### Finding the biaxial strain in the (0001) plane that gives Si9Ge (R3m) a chosen minimum direct gap

My aim was to find the biaxial strain in the (0001) plane for which the minimum direct gap of Si9Ge (R3m) comes to 0.999 eV with an accuracy of 0.050 eV. I did this with LDA in VASP. The settings available to me were -1.5, 0, +1.5 and +3 %, and no others.

At 0 %, where I began, the value came out as 1.366 eV. The first result was too high. To see which direction would bring it down, I also calculated at -1.5 % and got 1.548 eV. Using the last two runs for a linear estimate, I expected the target at roughly +3.0 %. At +3 %, the closest setting I had, the result was 0.623 eV. From a linear estimate based on the last two runs, the target should be at about +1.2 %. I ran the closest available setting, +1.5 %, and got 0.993 eV. That is close enough to the target of 0.999 eV, and the search ended after four runs.